## How to search crystals of space group Cc for a target density

Here we search among 14 crystals of space group Cc for a density of 5.73 g/cm³. A result within 0.10 g/cm³ counts as a match. We calculate the candidates one after another with PET-OMAD-S in UPET.

Before we start, it helps to look at the known mean atomic mass of each candidate, listed below.

```
candidate  mean atomic mass (u)
BaSbCl                     98.2
Hf2N2O                     80.2
Zn2P3C2N                   32.7
Si5GeN8                    23.2
InAuS3                     81.6
Ge3Sn                      84.1
Al4As3P                    45.5
Al2GaSb3                   81.5
Si2GeN4                    26.4
SiC                        20.0
In4AsP3                    78.4
Ga3AlN4                    36.5
GeSn3                     107.2
SiO2                       20.0
```

Among crystals of space group Cc, a higher mean atomic mass mostly goes together with a higher density, as earlier results show. This gives us a useful hint for choosing the next candidate. First we take In4AsP3, for which the density is 4.99 g/cm³. Too low, so next comes Ge3Sn with a higher mean atomic mass of 84.1 u, giving 6.01 g/cm³. Joining the last two results with a straight line points to a mean atomic mass near 82.5 u. We choose InAuS3, whose mean atomic mass of 81.6 u is closest, and get 5.78 g/cm³. This lies close enough to 5.73 g/cm³, so the search ends with this crystal after three runs.